Using HSE06 in VASP, I searched for the pressure at which Cs2AgBiBr6 (Fm-3m) has a lattice parameter a of 11.04 Å, within 0.04 Å. The answer has to come from runs at 0, 2, 4 and 6 GPa, as I cannot run at any other setting.

At 6 GPa, the first run gives 10.78 Å. The current value is too low. From physics, pressure usually shortens the lattice parameters. The next setting is therefore 2 GPa, and there the value is 11.13 Å.

Since the target falls between the results at 2 GPa and 6 GPa, the next run was at 4 GPa, between the two. The result is 10.93 Å. The search ends here without a match. 2 GPa and 4 GPa are neighbours among the available settings, and 11.04 Å lies between their results. Neither result is within the tolerance. Of the two, 2 GPa comes closest with 11.13 Å. A linear interpolation places the target at about 2.9 GPa.